Required share of Al replaced by Ga for a target lattice parameter c in Al5InAs5P (Cm)

This memo tracks a search on Al5InAs5P (Cm). The share of Al replaced by Ga is varied until the lattice parameter c is 8.1763 Å within 0.0020 Å. All runs use PET-OMat-S in UPET. Runs are possible at 0, 40, 60, 80 and 100 % only.

The first run is at 80 %. It gives 8.1727 Å. That is too low. One run does not show which way to go, so a second run is made at 100 %. It gives 8.1769 Å. The result is close enough to 8.1763 Å. The search ends here, after two runs. Interpolated estimate for exactly 8.1763 Å: about 97.1 %.